LDA calculations in CP2K 2026.2 are run one candidate at a time to find which of 12 films that contain tellurium has an electron affinity of 3.666 eV, within 0.040 eV. Before these calculations, all structures were relaxed with PBEsol.

Each candidate's band gap, known from earlier calculations, is given in the following table.

| candidate | crystal structure | film | band gap (eV) |
|---|---|---|---|
| Cd3HgTe4(010) | Cm | 4.6 Å | 2.2 |
| CdHg4Te5(11-20) | R3m | 4.6 Å | 1.6 |
| Ge4SnTe3Se2(010) | Cm | 8.2 Å | 0.6 |
| CdTe(11-20) | wurtzite | 4.6 Å | 2.4 |
| Cd5TeS4(11-20) | R3m | 8.4 Å | 1.4 |
| Te8Se(100) | C2 | 7.4 Å | 0.8 |
| Zn2HgTe3(11-20) | P3m1 | 8.8 Å | 1.4 |
| InTe(101) | I4/mcm | 5.4 Å | 0.5 |
| Ge3SnTe2Se2(010) | Cm | 8.2 Å | 0.6 |
| Pb5Te2Se3(100) | C2/m | 6.4 Å | 0.8 |
| ZnHg4Te4Se(11-20) | R3m | 9.0 Å | 0.8 |
| Sb4Te3Se3(010) | C2/m | 8.3 Å | 0.8 |

For films that contain tellurium, earlier results indicate that the electron affinity is mostly smaller where the band gap is larger, which informs the choice of candidate.

First, Cd5TeS4(11-20) is calculated, giving 4.433 eV.

Too high. Next comes CdTe(11-20), whose band gap is larger at 2.4 eV, and it gives 3.323 eV.

Drawing a straight line through the last two results points to a band gap of about 2.1 eV. Cd3HgTe4(010), with 2.2 eV, is nearest among those left and gives 3.418 eV.

A straight line through the last two results puts the target at a band gap of about 1.7 eV. Of those left, CdHg4Te5(11-20) comes nearest (1.6 eV), and it gives 3.645 eV.

This matches the target of 3.666 eV within the tolerance, and after four runs the crystal sought has been found.